To answer at which biaxial strain in the (010) plane the static permittivity of Mg7ZnO8 (P2/m) reaches 11.38 within 0.20, runs with PBE in VASP 6.6.1 are carried out. Only the settings -3, -1.5, 0, +1.5 and +3 % were available for the runs.

The first run, at 0 %, gives 12.18.
The value is too high. Which way to move is not yet known from one run, so +1.5 % is tried next and gives 13.44.
A straight line through the last two runs reaches the target at about −1.0 %. The nearest available setting is −1.5 %, and it gives 11.30.
With this value inside the tolerance, the search is complete after three runs.